At what pressure does the width of the top valence band of KI (rock salt) come to 1.01 eV (within 0.04 eV)? To find out, we ran PBE calculations in the unnamed plane-wave code. Only a fixed set of settings is available for runs, namely -1, 0, 0.3, 0.7, 1.5, 3, 5, 7.5 and 10 GPa.

We start at -1 GPa and get 0.42 eV. The first run already used the setting at one end of the range, and the result came out too low. That leaves only the settings on one side, so the next run uses 0.3 GPa, which gives 0.57 eV. A straight line through the last two runs reaches the target at about 4.11 GPa. The nearest available setting is 5 GPa, which gives 0.89 eV. The last two runs, joined by a straight line, point to about 6.76 GPa. So we take 7.5 GPa, the closest available setting, which gives 1.02 eV. That lands within the tolerance, so we are done after four runs.